## Target ionisation energy among films that contain cadmium

Which of 12 films that contain cadmium has an ionisation energy of 5.55 eV, within 0.03 eV? I calculate the ionisation energy with PBE in Quantum ESPRESSO, one candidate at a time. For each candidate, the band gap is available from earlier calculations:

```
candidate          crystal structure                     film  band gap (eV)
Cd4Se3S(010)                      Cm                   10.8 Å           1.40
Zn4CdTe2S3(11-20)                R3m                    6.2 Å           1.87
MgCdSe2(11-20)                  P3m1                    6.5 Å           2.17
SrMgCdP2(0001)                     –  15 Å, Mg at the surface           1.09
ZnCd2Te2S(010)                    Cm                    8.8 Å           1.58
Zn2CdO3(100)                      C2                   10.2 Å           0.74
Cd5Se2S3(11-20)                  R3m                    4.3 Å           1.99
Zn3Cd2TeSe4(100)                Imm2                    4.2 Å           1.95
Cd5Te2S3(100)                  I-4m2                    8.8 Å           1.08
Cd3Hg2Te4Se(100)               I-4m2                    9.3 Å           0.88
ZnCdSeS(11-20)                  P3m1                    6.1 Å           1.97
MgZnCdO3(11-20)                 P3m1                    4.7 Å           1.12
```

My choice was guided by earlier results for films that contain cadmium. In these, a larger band gap mostly comes with a higher ionisation energy. I start with Cd3Hg2Te4Se(100), whose ionisation energy comes out at 5.17 eV. The last result falls short, so I turn to SrMgCdP2(0001), whose band gap of 1.09 eV is larger. This gives 3.83 eV. The result for SrMgCdP2(0001) moved away from the target, against the rule of thumb, so the band gap is not all that counts. I continue the search. Since the value is below the target, I choose MgCdSe2(11-20), whose band gap is larger at 2.17 eV. Its result is 5.96 eV. To bring the value down, I pick Zn4CdTe2S3(11-20), with a smaller band gap (1.87 eV), and get 5.66 eV. Since the value is above the target, I choose ZnCd2Te2S(010), whose band gap is smaller at 1.58 eV. Its result is 5.52 eV. This crystal meets the target of 5.55 eV, which ends the search.